# Screening of crystals of space group I-42m by formation energy

Sought: a crystal among 14 crystals of space group I-42m whose formation energy is -3.536 eV/atom, within 0.100 eV/atom. The formation energy is obtained with MACE-MPA-0 in MACE, for one candidate at a time.

Values of the volume per atom from earlier calculations are given below for all candidates.

| candidate | volume per atom (Å³) |
|---|---|
| Au2HgGeS4 | 23.377 |
| Cu3BiTe4 | 29.491 |
| Zr3TiO8 | 11.548 |
| Zr2HfSnO8 | 11.698 |
| HfTa3Se8 | 22.259 |
| LaSc2BiO6 | 13.447 |
| SrCaHf2O6 | 13.540 |
| Zr2HfTiO8 | 11.392 |
| Zn3CdO4 | 13.420 |
| Ca2AlAgTe4 | 38.346 |
| SrTiAl2O6 | 10.251 |
| Rb3NbO8 | 17.723 |
| ZrAu4S4 | 23.086 |
| Cu2HgSnS4 | 21.962 |

In the earlier results for crystals of space group I-42m, the formation energy was mostly higher for crystals whose volume per atom is larger. This trend guided the order in which candidates were examined.

The calculation for the first candidate, Ca2AlAgTe4, yields -0.858 eV/atom. With the result too high, ZrAu4S4 is taken next, as its volume per atom of 23.086 Å³ is smaller. It gives -0.297 eV/atom. With ZrAu4S4, the search moves away from the target, contrary to the rule of thumb. The volume per atom is therefore not decisive on its own. The search is continued. A crystal with a smaller volume per atom is required, as the last value is too high. Zr2HfTiO8, whose volume per atom is 11.392 Å³, yields -3.466 eV/atom. A value of -3.466 eV/atom is obtained for Zr2HfTiO8, which meets the target after three runs.